# Sheets that contain antimony with a given ionisation energy

The search seeks, among 13 sheets that contain antimony, one with an ionisation energy of 7.2 eV to within 0.1 eV, calculating each candidate in turn with HSE06 in VASP. The calculations use structures relaxed earlier with PBE+D3(BJ).

From earlier calculations, the candidates have the following band gaps.

| candidate | form | band gap (eV) |
|---|---|---|
| Sb2Se3 | 3 layers | 0.3 |
| Bi3SbTe6 | single layer | 1.4 |
| Bi2Sb2Te3Se3 | single layer | 1.1 |
| Sb2Te3 | turned 180°, Te over Te | 0.9 |
| Sb2Te2O | single layer | 1.4 |
| Sb2S3 | 3 layers | 0.7 |
| Sb4Se3S3 | 2 layers | 0.7 |
| SbBr3 | 2 layers | 3.1 |
| Bi3SbTe3Se3 | 2 layers | 0.7 |
| SbBrO | 2 layers | 2.4 |
| Sb2TeSeS | single layer | 1.1 |
| BiSbI6 | 2 layers | 2.8 |
| BiSb3Te2Se4 | single layer | 1.3 |

In earlier results for sheets that contain antimony, those with a larger band gap mostly showed a higher ionisation energy. Candidates are chosen with this in mind.

1. Starting with Bi2Sb2Te3Se3, the result is 5.5 eV.
2. To raise the result, SbBr3, with a larger band gap of 3.1 eV, is calculated next: 7.2 eV.

The search ends here, as this crystal fulfils the requirement.